We look among 9 crystals of space group P-1 that contain oxygen for one with a bulk modulus of 42.6 GPa, within 6.0 GPa. Each candidate is calculated separately with PBE in the unnamed plane-wave code. Earlier calculations give the formation energy of each candidate, as listed in the table below.

| candidate | formation energy (eV/atom) |
|---|---|
| In2AsO5 | -1.366 |
| NaLiCu2O4 | -1.014 |
| Sc2Al4GaInO12 | -2.595 |
| SiGe2SnO8 | -1.780 |
| Ba2NaCu2AgO4 | -1.418 |
| Li2CuMo2O8 | -1.828 |
| In2PO5 | -1.830 |
| CaAl2Ga2O7 | -2.551 |
| HfWO4 | -2.432 |

For crystals of space group P-1 that contain oxygen, earlier results suggest a simple rule: a higher formation energy usually means a lower bulk modulus. We let this rule steer the search. The first candidate is Li2CuMo2O8, and its bulk modulus comes out as 51.3 GPa. The value exceeds the target, so Ba2NaCu2AgO4, with a higher formation energy of -1.418 eV/atom, comes next and gives 41.9 GPa. After two runs, Ba2NaCu2AgO4 gives 41.9 GPa and meets the target, so we stop.